At which biaxial strain in the (0001) plane does the minimum optical phonon frequency of ZrPCl (P3m1) reach 145.45 cm⁻¹, within 0.40 cm⁻¹? Calculations with LDA in CP2K 2026.2 answer this. The choice of setting is restricted to -2.4, -1.2, 0, +1.2 and +2.4 %.

At −2.4 %, the first result is 146.94 cm⁻¹. The first run used an extreme setting and gave a value that is too high, which leaves settings on one side only. The next is −1.2 %, giving 145.52 cm⁻¹. The target 145.45 cm⁻¹ is met within the tolerance, which ends the search after two runs.